The aim here is to find the biaxial strain in the (001) plane for which Au2Pb (cubic Laves) has an in-plane stress of −1.99 GPa, to within 0.20 GPa. Calculations were carried out with VASP 6.6.1 at the r2SCAN level. Runs are available at -2, -1, +1 and +2 % and at no other settings.

The first run, at −1 %, gives −1.18 GPa. The value obtained so far is too high. Since more stretching needs more tensile stress, the next run was made at −2 %, which gives −1.86 GPa. With the target of −1.99 GPa now matched within the tolerance, the search ends after two runs.